AlGaIn2Sb4 (Cm): steering its mean nearest-neighbour distance with the share of Sb replaced by As

The task is to find the share of Sb replaced by As at which AlGaIn2Sb4 (Cm) has a mean nearest-neighbour distance of 2.5036 Å, within 0.0100 Å. Calculations with PBEsol, run in Quantum ESPRESSO, provide the answer. The available runs cover 0, 25, 50, 75 and 100 % and nothing in between.

At 0 %, the first calculation yields 2.6943 Å. The search began at one boundary of the settings, where the value proved too high. Moving to the only side left, it tries 25 % and finds 2.6040 Å. A linear estimate from the last two results points to about 53 %. We run the nearest available setting, 50 %, and get 2.5666 Å. A linear estimate based on the last two runs lands at about 92 %, so the next run uses 100 %, the nearest available setting. It gives 2.4985 Å. This result falls inside the tolerance, and the search stops here.